The task is to find, among 10 crystals of three elements, a crystal with a maximum zone-centre phonon frequency without LO shift of 173.0 cm⁻¹ within 20.0 cm⁻¹. We use PBEsol in SIESTA and treat the candidates one by one.

The table below lists the mean nearest-neighbour distance for every candidate, taken from earlier calculations.

| candidate | mean nearest-neighbour distance (Å) |
|---|---|
| BaRuO3 (cubic perovskite) | 2.16 |
| Mg7Se2S5 (I-4m2) | 2.49 |
| InAuSn (half-Heusler) | 2.87 |
| Zn4TeS3 (P3m1) | 2.37 |
| Sc2AlN3 (Immm) | 2.13 |
| GaIn3Te4 (I-42m) | 2.90 |
| AlNiCu2 (Heusler) | 2.47 |
| CdCoF4 (Cmmm) | 2.06 |
| Li3PS4 (I-42m) | 2.21 |
| GaIn3Te4 (Cmmm) | 3.04 |

The choice of the next candidate follows a trend seen in earlier results for crystals of three elements: a larger mean nearest-neighbour distance mostly comes with a lower maximum zone-centre phonon frequency without LO shift.

We take Li3PS4 first and obtain a maximum zone-centre phonon frequency without LO shift of 530.7 cm⁻¹. This result is too high, so we turn to a crystal with a larger mean nearest-neighbour distance: GaIn3Te4 (I-42m), whose mean nearest-neighbour distance is 2.90 Å. It gives 203.2 cm⁻¹. Drawing a straight line through the two latest results, we expect the target at a mean nearest-neighbour distance of roughly 2.96 Å. GaIn3Te4 (Cmmm), with 3.04 Å, lies nearest among the rest. It yields 134.1 cm⁻¹. After three runs, the search ends without a match. The results so far, together with the rule that guides the search, place the wanted crystal at a mean nearest-neighbour distance between 2.90 Å and 3.04 Å, but none of the untried candidates falls in that range. The closest result belongs to GaIn3Te4 (I-42m), at 203.2 cm⁻¹.